### Searching crystals of four elements for a target density

For 12 crystals of four elements, a density of 3.170 g/cm³ is sought, within 0.200 g/cm³. One candidate at a time is calculated, using PET-OMat-S in UPET 0.3.1.

The mean atomic mass is already known for each candidate. It is listed below.

| candidate | mean atomic mass (u) |
|---|---|
| Zn2GaAgSe4 (I-42m) | 78 |
| TaSi3Ge2C2 (Pm) | 54 |
| ZnCd2HgS4 (Pm) | 77 |
| NbPdW2Si5 (Cm) | 79 |
| Y2GaInN4 (R-3m) | 52 |
| CrReW2O12 (Imm2) | 50 |
| Nb2Ge2BiSb (P4mm) | 110 |
| YSc2InN4 (Pmm2) | 44 |
| In2Co6CN (Fm-3m) | 61 |
| Al2InBP4 (P3m1) | 38 |
| SnPbTeSe (P4/mmm) | 133 |
| TiAl2CoPt2 (Amm2) | 92 |

For crystals of four elements, earlier results indicate that mean atomic mass and density mostly rise together. The candidates are chosen with this in mind. The search begins with In2Co6CN. It gives 8.927 g/cm³. The result is too high. A lower mean atomic mass is therefore sought. Al2InBP4 is chosen (38 u), and it gives 3.182 g/cm³. This crystal meets the requirement. The search is finished after two runs.